One candidate at a time, PET-MAD-S 1.6 calculations in UPET give the mean nearest-neighbour distance of 12 crystals of space group P4/mmm, until one reaches 2.850 Å within 0.040 Å. For all candidates, the mean atomic mass is known beforehand:

| candidate | mean atomic mass (u) |
|---|---|
| Rb2SrZnF6 | 43.79 |
| Na2CaZnF6 | 26.54 |
| CsKClF | 56.61 |
| Y2Ga8Cu | 72.65 |
| AlAg | 67.43 |
| ZrMoC2 | 52.80 |
| CaSnTe2 | 103.50 |
| Sc2AlN3 | 26.49 |
| HfTeH2 | 77.03 |
| GaCuSe2 | 72.80 |
| SrLi4Se2Cl2 | 38.25 |
| YAlIn2 | 86.38 |

In crystals of space group P4/mmm, earlier results link a higher mean atomic mass mostly to a larger mean nearest-neighbour distance. This trend guides which candidate comes next.

The first candidate is YAlIn2, with a mean nearest-neighbour distance of 3.153 Å.

Too high, so we move to a lower mean atomic mass: AlAg, with 67.43 u, gives 2.834 Å.

The result meets the target of 2.850 Å within tolerance, and the search ends with this crystal after two runs.